Among 14 crystals of space group Ama2, which one has a volume per atom of 19.920 Å³, within 0.700 Å³? Calculations with r2SCAN in VASP 6.6.1 check one candidate at a time. For every candidate, the mean atomic mass is already available:

```
candidate      mean atomic mass (u)
ZnSnAs2                        83.5
BeCu2SnSe4                     71.3
AlGaInBiSb4                   113.4
ZnGeAs2                        72.0
CdAg2SnTe2Se2                 107.5
Zn2AlCuTe4                     91.5
AlGaIn2N4                      47.8
Ta2NbSb                       144.1
Cu2HgGeS4                      66.1
CuAgHgSnSe4                   100.8
GaCuSiSe4                      68.2
SiO2                           20.0
ZnCu2GeSe4                     72.6
La2YNbO7                       52.0
```

We choose by mean atomic mass. For crystals of space group Ama2, a higher mean atomic mass has mostly gone with a larger volume per atom. First candidate: Zn2AlCuTe4. Result: 28.023 Å³. Too high. Next is La2YNbO7, whose mean atomic mass is lower (52.0 u). The result is 14.265 Å³. Draw a straight line through the last two results. It meets the target at a mean atomic mass of about 68.2 u. So we try GaCuSiSe4, whose mean atomic mass is 68.2 u. It gives 23.375 Å³. The last two results give a straight line. The target lies at a mean atomic mass of about 62.1 u. Of the candidates left, Cu2HgGeS4 is closest (66.1 u). It gives 20.299 Å³. The result meets 19.920 Å³. This is the crystal we sought, found after four runs.